Goal: the biaxial strain in the (001) plane at which Mg4ZnO5 (I4/mmm) has an isotopically pure lattice thermal conductivity at 300 K of 13.80 W/(m K), within 0.50 W/(m K). Calculations with PBEsol in VASP. Settings other than -1.2, 0, +1.2 and +2.4 % cannot be run.

The first setting, 0 %, gives 20.92 W/(m K). Too high, and the direction is not yet known, so a second run at +1.2 %: 17.15 W/(m K). The last two points, joined by a straight line, give about +2.3 %. Closest available is +2.4 %, giving 13.50 W/(m K). The target of 13.80 W/(m K) is met within tolerance, so the search stops here.